For Fe2C (Pnnm), the biaxial strain in the (100) plane is varied until the mean nearest-neighbour distance is within 0.0010 Å of 1.9252 Å. The runs use SevenNet-l3i5 in SevenNet 0.13.0. Only the following settings can be computed: -1.5, 0, +1.5 and +3 %.

Starting at 0 %, the result is 1.9162 Å. The value so far is too low. Since stretching a crystal usually moves its atoms apart, the next setting is +3 %, which gives 1.9360 Å. A linear estimate based on the last two runs gives roughly +1.4 %. The next run uses +1.5 %, nearest to that, and yields 1.9254 Å. This run is within the tolerance. No further settings are tried.